Finding the pressure that gives RbF (rock salt) the right heat capacity at 300 K

This search looks for the pressure that brings the heat capacity at 300 K of RbF (rock salt) to 25.3 J/(K·mol of atoms), to within 0.1 J/(K·mol of atoms), using PBEsol in VASP. Because runs can only be performed at 0, 1, 2 and 3 GPa, the question comes down to choosing among these settings.

At 1 GPa, the opening run comes out at 24.9 J/(K·mol of atoms). The result lies below the target. To find out which way to go, a second run is made at 3 GPa, and it gives 24.4 J/(K·mol of atoms). A linear estimate from the last two runs points to roughly −0.6 GPa, so the next run uses the nearest available setting, 0 GPa, and yields 25.3 J/(K·mol of atoms). This is within the tolerance of the target value, so no further runs are needed.